## Screening of crystals of two elements for a target value of minimum direct gap

The aim is to identify which of 9 crystals of two elements has a minimum direct gap of 7.3 eV, within 0.1 eV. The minimum direct gap is calculated for one candidate at a time with r2SCAN in the unnamed plane-wave code.

Values of mean nearest-neighbour distance from earlier calculations are given for all candidates in the following table.

| candidate | structure | mean nearest-neighbour distance (Å) |
|---|---|---|
| FeTe2 | Pnnm | 2.55 |
| CuBr | zinc blende | 2.45 |
| FeP2 | Pnnm | 2.24 |
| SnO2 | I-42d | 1.94 |
| Ta2O5 | Cmmm | 1.93 |
| Sn2Te5 | C2/m | 2.88 |
| CO2 | P3_121 | 1.39 |
| GaN | wurtzite | 1.95 |
| Se2C | C222_1 | 1.99 |

Earlier results for crystals of two elements show that those with a larger mean nearest-neighbour distance mostly have a smaller minimum direct gap. This is used to guide the choice of candidates.

A first calculation for SnO2 gave a minimum direct gap of 3.0 eV. Being below the target, the result points to a smaller mean nearest-neighbour distance. For CO2 (mean nearest-neighbour distance 1.39 Å), the calculation gave 7.2 eV. The target is met by CO2, at 7.2 eV. The search required two runs.